### Screening crystals that contain aluminium for a given maximum zone-centre phonon frequency without LO shift

We search 11 crystals that contain aluminium for a maximum zone-centre phonon frequency without LO shift of 705.6 cm⁻¹, within 20.0 cm⁻¹, calculating one candidate at a time with SevenNet-0+D3(BJ) in SevenNet. Known from earlier work, the mean nearest-neighbour distance of each candidate is shown below.

```
candidate  structure  mean nearest-neighbour distance (Å)
AlIn3O6           R3                                 2.01
Al2GaInS6         R3                                 2.39
VCr2AlO6          R3                                 1.94
Al2GaAs3        P3m1                                 2.45
AlGaIn2O6         R3                                 1.97
Al2SbAs         Pmm2                                 2.53
La2YAlO6         R-3                                 2.06
BaHfAl2O6        R32                                 1.99
LaAlSi2O7       C2/m                                 1.71
Na3AlSiSe       Ima2                                 2.73
YSc2AlN4       I-4m2                                 2.16
```

For crystals that contain aluminium, previous calculations show a trend: as the mean nearest-neighbour distance rises, the maximum zone-centre phonon frequency without LO shift mostly falls. A larger mean nearest-neighbour distance therefore suggests a lower maximum zone-centre phonon frequency without LO shift.

1. Starting with Al2GaInS6, we obtain a maximum zone-centre phonon frequency without LO shift of 375.0 cm⁻¹.
2. Too low. The next candidate should have a smaller mean nearest-neighbour distance, so we take VCr2AlO6 (1.94 Å). Its result is 630.9 cm⁻¹.
3. Based on a straight line through the last two values, the target lies at a mean nearest-neighbour distance of approximately 1.81 Å. The closest candidate not yet calculated is LaAlSi2O7, at 1.71 Å, and its result is 1050.8 cm⁻¹.

No crystal meeting the condition was found in three runs. Taken together with the guiding rule, the results narrow the wanted mean nearest-neighbour distance to the interval between 1.71 Å and 1.94 Å. The untried candidates all lie outside it, so the search ends. The closest value obtained was 630.9 cm⁻¹, for VCr2AlO6.